Which of 11 crystals of space group Amm2 has a maximum zone-centre phonon frequency without LO shift of 326.51 cm⁻¹, within 20.00 cm⁻¹? To answer this, we run PET-OMat-S calculations in UPET 0.3.1, one candidate at a time.

From earlier calculations, I already know the bulk modulus of every candidate:

\begin{tabular}{lr}
\hline
candidate & bulk modulus (GPa) \\
\hline
Fe3Co5B4 & 242.4 \\
PdPt5SiGe2 & 178.4 \\
Al2Co3Cu3 & 151.1 \\
ZrHf2MoO8 & 175.4 \\
Co3Cu3Sn2 & 131.2 \\
Ta2MoCN2 & 304.5 \\
ZrTiVSi3 & 130.2 \\
MnCd3S4 & 54.3 \\
Co3Ni3W2 & 255.7 \\
NiCu5Sn2 & 113.6 \\
Zr3Ta3In4 & 116.9 \\
\hline
\end{tabular}

Earlier results show a trend for crystals of space group Amm2. When their bulk modulus is higher, their maximum zone-centre phonon frequency without LO shift is mostly higher as well, so I let this guide the choice.

Our first calculation treats MnCd3S4 and gives a maximum zone-centre phonon frequency without LO shift of 283.41 cm⁻¹. Because the result is too low, we move to a higher bulk modulus and choose NiCu5Sn2 (113.6 GPa). Its result is 222.68 cm⁻¹. For NiCu5Sn2, the result departs from the target, which the rule of thumb does not predict. Other factors besides the bulk modulus play a role, so we continue. With the result below the target, we turn to a higher bulk modulus. The candidate Al2Co3Cu3 has a bulk modulus of 151.1 GPa and gives 326.53 cm⁻¹. The search stops here, after three runs, because this crystal meets the target closely enough.